### Screening point defects in crystals that contain iodine by defect formation energy

Search over 9 point defects in crystals that contain iodine for a defect formation energy of 0.7 eV, within 0.1 eV. One rev-vdW-DF2 calculation per candidate, run in VASP. From earlier calculations, the outward shift of the neighbours of each candidate is known:

| candidate | crystal structure | defect | mean outward shift of neighbours (Å) |
|---|---|---|---|
| Mg3ICl5 | P31m | Mg-on-Cl antisite (site 1 of 2), cell of 27 atoms | -0.403 |
| MoAsI | P6_3mc | Mo-on-I antisite, cell of 24 atoms | -0.135 |
| NiIBr | R3m | I-on-Br antisite, cell of 24 atoms | 0.041 |
| SbSI | Pnma | Sb-on-S antisite, cell of 24 atoms | 0.083 |
| BiI | C2/m | I vacancy (site 2 of 2), cell of 23 atoms | -0.302 |
| FeI3 | P6_3/mcm | Fe vacancy, cell of 23 atoms | 0.132 |
| BiSI | Pnma | Bi vacancy, cell of 23 atoms | -0.989 |
| FeI2 | CdI2 type | Fe vacancy, cell of 23 atoms | 0.008 |
| Ge3I4Br2 | P-3m1 | Ge vacancy (next to 6 Br), cell of 35 atoms | 0.064 |

For point defects in crystals that contain iodine, earlier results link outward shift of the neighbours and defect formation energy: where the outward shift of the neighbours is larger, the defect formation energy is mostly lower. This sets the order of the search.

The search starts at the Mo-on-I antisite in MoAsI, which gives a defect formation energy of 3.7 eV. Too high. The Fe vacancy in FeI3, whose outward shift of the neighbours is 0.132 Å, is larger in outward shift of the neighbours and gives 0.7 eV. That is within the tolerance around the target of 0.7 eV, so this crystal is the answer. The search took two runs.